The effective electron mass of crystals that contain indium and the choice of a suitable crystal

From 9 crystals that contain indium, a crystal is to be identified whose effective electron mass is 0.28 mₑ, within 0.01 mₑ. The effective electron mass is obtained one candidate at a time from r2SCAN calculations in VASP 6.6.1. All calculations use crystal structures that had previously been relaxed with PBEsol. Earlier calculations provide the band gap for every candidate, as shown below.

```
candidate      structure  band gap (eV)
GaInS2            Pmn2_1           1.64
CsInBrCl            P4mm           3.02
AlGaIn3N5             Cm           0.81
AlGa2In2As3P2         Cm           1.13
InB3N4             P-43m           3.88
Sc2Al2InN5        I4/mmm           1.20
Al2GaIn2N5           R3m           1.14
AlGaInAs3           Imm2           0.99
YInN2                 Cm           1.68
```

Earlier results for crystals that contain indium show that those with a larger band gap mostly have a larger effective electron mass. This guides the choice of candidates.

The first candidate is AlGaInAs3, whose effective electron mass comes out as 0.07 mₑ.

As the value falls short of the target, the next candidate should have a larger band gap. This is GaInS2, at 1.64 eV, which gives 0.28 mₑ.

This crystal therefore satisfies the condition, and the search ends after two runs.